## Searching crystals of space group Cmc2_1 for a target band gap

Which of 8 crystals of space group Cmc2_1 reaches a band gap of 1.4 eV, within 0.1 eV? We answer by computing candidates in turn with PBEsol in VASP. The following table lists the formation energy of every candidate from earlier calculations.

\begin{tabular}{lr}
\hline
candidate & formation energy (eV/atom) \\
\hline
Ni4Si3Ge & -0.5328 \\
Pt4Si3Ge & -0.6781 \\
Ga2InSb3 & -0.0911 \\
Mg2PN3 & -1.0833 \\
Pd4Si3Ge & -0.5913 \\
LaTaO4 & -3.3302 \\
Sc2GaN3 & -1.3916 \\
Ba2YInSe5 & -1.6545 \\
\hline
\end{tabular}

Earlier results for crystals of space group Cmc2_1 show that a higher formation energy mostly goes with a smaller band gap. This trend guides the choice of candidates.

Ga2InSb3 is calculated first. The result is 0.0 eV.

This falls short of the target. The next candidate has a lower formation energy. We choose Pt4Si3Ge, with −0.6781 eV/atom, which yields 0.0 eV.

Since the value is below the target, we try Ba2YInSe5, with a lower formation energy of −1.6545 eV/atom. This gives 1.1 eV.

The value lies below the target, so we move to a lower formation energy. LaTaO4 has −3.3302 eV/atom and gives 3.3 eV.

The search ends without a match. The results so far and the search rule place the wanted crystal at a formation energy between −3.3302 eV/atom and −1.6545 eV/atom. No untried candidate has a formation energy in that range. The closest result was that of Ba2YInSe5, at 1.1 eV.